Crystals that contain sulfur: selection of a crystal with a given band gap

A crystal with a band gap of 1.72 eV, within a tolerance of 0.07 eV, is sought among 9 crystals that contain sulfur. Calculations are performed one crystal at a time, with vdW-DF3-opt2 in Quantum ESPRESSO. The following values of formation energy were taken from earlier calculations on the candidates.

| candidate | formation energy (eV/atom) |
|---|---|
| GaCd2AgS4 (I-42m) | −0.6500 |
| Zn4SeS3 (P-43m) | −0.8343 |
| GaCd2AgSe2S2 (Fmm2) | −0.5752 |
| BeAg2SnS4 (I-42m) | −0.5022 |
| Li2CdSnS4 (I-42m) | −0.9691 |
| Cd4TeSeS2 (I-4) | −0.5697 |
| Al2GaAg3S6 (P31m) | −0.7131 |
| AlGaW2S8 (Cm) | −0.7254 |
| CdAu2SnS4 (I-42m) | −0.2647 |

The choice of candidates is guided by earlier results for crystals that contain sulfur, in which a higher formation energy mostly goes with a smaller band gap.

The search begins with BeAg2SnS4, giving 0.22 eV.

To bring the value up, the next pick had a lower formation energy. It was Li2CdSnS4, whose formation energy was −0.9691 eV/atom, and the result was 1.74 eV.

The result lies within the tolerance, and the crystal is taken as the one that was looked for.